### Target longitudinal speed of sound: a search through crystals that contain aluminium

Which of 11 crystals that contain aluminium reaches a longitudinal speed of sound of 8.0 km/s? A deviation of up to 0.2 km/s is accepted. The candidates are calculated one after the other, using SevenNet-l3i5 in SevenNet. The volume per atom of each candidate is known from earlier calculations. The values are listed below.

```
candidate        structure  volume per atom (Å³)
Na6ZnAlSn             C2/m                28.354
AlGaO3                 R3c                 9.376
Al8AsP7               P3m1                21.140
NbAlO4                P2_1                10.210
ZnAlAu        half-Heusler                18.871
CaLiAlAu             F-43m                18.989
Ca2NbAlO6            Fm-3m                11.689
YSc4AlN6              C2/m                11.649
Sc3AlCd2O8            R-3m                12.741
ZrAlWC                P3m1                15.144
Al7Co3Ni2Pt2          P2/m                12.652
```

Earlier results cover crystals that contain aluminium. Within this group, the longitudinal speed of sound is mostly lower when the volume per atom is larger. This trend guides the next choice.

The first calculation is for Al8AsP7. The result is 7.4 km/s. Too low. The next pick is CaLiAlAu, whose volume per atom is smaller, at 18.989 Å³. It gives 3.4 km/s. The result for CaLiAlAu moved away from the target. This goes against the rule of thumb. The volume per atom is not all that counts. Since the value is too low, AlGaO3 follows. Its volume per atom of 9.376 Å³ is smaller. The calculation gives 8.3 km/s. The last two results define a straight line. It reaches the target near a volume per atom of 9.965 Å³. NbAlO4 is the nearest candidate left, at 10.210 Å³. It gives 8.0 km/s. The tolerance is met. This crystal is the result of the search.